Searching among cadmium-doped crystals for a chosen substitution energy

To find which of 11 cadmium-doped crystals reaches a substitution energy of 3.444 eV within 0.200 eV, candidates are calculated in turn with PET-OMat-S in UPET.

For each candidate, the distance to the site's neighbours has been computed before. The following table lists these values.

| candidate | crystal structure | defect | mean distance to neighbours (Å) |
|---|---|---|---|
| LiAuS | Fddd | Cd-doped, cell of 24 atoms | 2.66 |
| CsCaCl3 | Cmmm | Cd-doped, −1.5% biaxial strain in the (110) plane, cell of 30 atoms | 2.66 |
| GaCo | CsCl type | Cd-doped, cell of 32 atoms | 2.60 |
| Na2TaO3 | C2/m | Cd-doped, cell of 36 atoms | 2.60 |
| V3Au | Pm-3n | Cd-doped, cell of 32 atoms | 2.76 |
| Ag2BrCl | Imma | Cd-doped, cell of 32 atoms | 2.73 |
| BPO4 | I-4 | Cd-doped, cell of 30 atoms | 2.11 |
| GaInAsN | P3m1 | Cd-doped, cell of 36 atoms | 2.38 |
| AlFeCo2 | Heusler | Cd-doped, cell of 32 atoms | 2.56 |
| InAu2Bi | P-6m2 | Cd-doped, cell of 32 atoms | 2.96 |
| ScGa2InO6 | R3 | Cd-doped, cell of 40 atoms | 2.27 |

In earlier results for cadmium-doped crystals, candidates with a larger distance to the site's neighbours have mostly had a lower substitution energy. This is used here to narrow the choice.

Starting with Cd-doped V3Au, we obtain 1.496 eV. As the result falls short of the target, we turn to a crystal with a smaller distance to the site's neighbours, namely Cd-doped AlFeCo2 (2.56 Å), which yields 2.608 eV. Joining the last two results with a straight line points to a distance to the site's neighbours of about 2.41 Å. Among those still untried, Cd-doped GaInAsN (2.38 Å) is nearest, and its result is 0.555 eV. The result for Cd-doped GaInAsN moved away from the target, contrary to the rule of thumb, so the distance to the site's neighbours is evidently not all that counts. The search continues. Since the last result is too low, Cd-doped BPO4 is chosen next for its smaller distance to the site's neighbours of 2.11 Å. The calculation gives 5.007 eV. A straight line through the last two results puts the target at a distance to the site's neighbours of about 2.20 Å. Of the candidates left, Cd-doped ScGa2InO6 (2.27 Å) comes nearest, and it gave 3.371 eV. That value is close enough to the target of 3.444 eV, so this crystal is the one sought.